Using PW91 in GPAW, I searched for the pressure at which Ba2SrO3 (P-3m1) has a lattice parameter a of 3.8243 Å, within 0.0030 Å. The answer has to come from runs at 0, 1, 2, 3 and 4 GPa, as I cannot run at any other setting.

A first calculation at 0 GPa gives 3.8566 Å. So far the value is too high. Since pressure usually shortens the lattice parameters, I moved to 1 GPa, which gives 3.8394 Å. A straight line through the last two runs reaches the target at about 1.9 GPa. The nearest setting available is 2 GPa, which gives 3.8233 Å. The result meets the target of 3.8243 Å within the tolerance, so the search ends after three runs.

The table below records every run, in the order in which I performed them.

```json
[
  {"pressure (GPa)": 0, "a (Å)": 3.8566},
  {"pressure (GPa)": 1, "a (Å)": 3.8394},
  {"pressure (GPa)": 2, "a (Å)": 3.8233}
]
```